To find the biaxial strain in the (110) plane for which the Fermi velocity of TiN (rock salt) is 7.167 ×10⁵ m/s (within 0.030 ×10⁵ m/s), I ran a series of PBE calculations in CP2K. Only -1.5, 0, +1.5 and +3 % can be used as settings.

I started at +3 %, which gives 6.612 ×10⁵ m/s. The value from the first run, taken at an end of the range, was too low. The settings left to try all lie on the same side of it. Of these, 0 % is next, with a result of 7.051 ×10⁵ m/s.

Since the last step did not go far enough, I moved on to -1.5 % and obtained 7.170 ×10⁵ m/s. This is within the tolerance of the target, so I stopped the search here. An interpolation between the runs places exactly 7.167 ×10⁵ m/s at about -1.46 %.